The task is to find the biaxial strain in the (0001) plane at which Al2SbAs (R3m) has a density of 4.09 g/cm³, within 0.01 g/cm³. Each trial is a PBE+D3(BJ) calculation in CP2K 2026.2. Runs are available at -1.5, -0.75, 0, +0.75 and +1.5 % only, so the answer must be sought among these settings.

At 0 % the calculation gives 4.00 g/cm³. It is known that stretching a crystal usually lowers its density. With the present result too low, that points us towards -1.5 %, and the calculation there gives 4.09 g/cm³. This is within the tolerance, so the search stops here.